The aim here is to find the share of Al replaced by Co at which Al (fcc) has a lattice parameter a of 4.0286 Å, to within 0.0300 Å. The runs were done with PBEsol in GPAW. Bear in mind that we can only look at 0, 25, 75 and 100 %, since those are the settings for which runs can be done here.

The search begins at 25 %, which gives 3.7673 Å.

The value is below the target. With only one point the direction is not yet known, so we tried 0 % next and got 4.0234 Å.

The search is finished: the result lies within the tolerance, reached in two runs.